We look for a density of states near the Fermi level of 0.530 states/eV per atom, within 0.020 states/eV per atom, among 10 crystals of space group P-6m2 that contain tin, calculating one candidate at a time with PBE in the unnamed code. The table below lists the volume per atom of every candidate, taken from earlier calculations.

| candidate | volume per atom (Å³) |
|---|---|
| Fe3Mo3Sn2 | 16.0 |
| Mn3Fe3Sn2 | 13.9 |
| InAg2Sn | 22.2 |
| Co4GeSn | 12.8 |
| GaAg2Sn | 20.5 |
| Cr3Fe3Sn2 | 14.3 |
| Cu5Sn3 | 17.4 |
| Mg6AlSn | 21.9 |
| ZnSnO2 | 15.8 |
| V3Fe3Sn2 | 14.7 |

Earlier results show a rule for crystals of space group P-6m2 that contain tin: if the volume per atom is larger, the density of states near the Fermi level is mostly lower. The choice follows this rule.

First comes Mn3Fe3Sn2: 0.894 states/eV per atom. To come down, we choose Cu5Sn3, whose volume per atom is larger, at 17.4 Å³. Its result is 0.303 states/eV per atom. A straight line through the last two results puts the target at a volume per atom of about 16.1 Å³. Of the crystals left, Fe3Mo3Sn2 (16.0 Å³) comes nearest, and it gives 0.522 states/eV per atom. This is the crystal we were looking for.